At what pressure does the mean nearest-neighbour distance of GaAuTe2 (R-3m) come to 2.863 Å (within 0.003 Å)? To find out, we ran PBE calculations in VASP. The available settings are 0, 1, 2 and 4 GPa, and no others can be run.

We start at 0 GPa and get 2.916 Å. We know that pressure usually brings the atoms closer together. With the current value too high, that points toward 2 GPa, which comes out at 2.887 Å. A linear estimate based on the last two runs lands at about 3.7 GPa. The run at the nearest setting, 4 GPa, gives 2.862 Å. That lands within the tolerance, so we are done after three runs.